The question here is simple: which share of Ag replaced by Cu gives InNi2Ag (P-6m2) a lattice parameter a of 5.0404 Å, to within 0.0200 Å? We answer it step by step with PET-OMat-S calculations in UPET 0.3.1. We are limited to a fixed set of settings here, namely 0, 33.3, 66.7 and 100 %, so no other values can be chosen.

We begin at 66.7 %, which gives 4.9856 Å.

We are below the target, and we cannot tell from one result which way to go. A run at 33.3 % gives 5.0925 Å.

The search stops here without a setting that works. For 33.3 % and 66.7 %, which sit side by side among the available settings, the results lie either side of 5.0404 Å but both fall outside the tolerance. The better of the two is 33.3 %, at 5.0925 Å. A straight line between them crosses the target at about 50 %.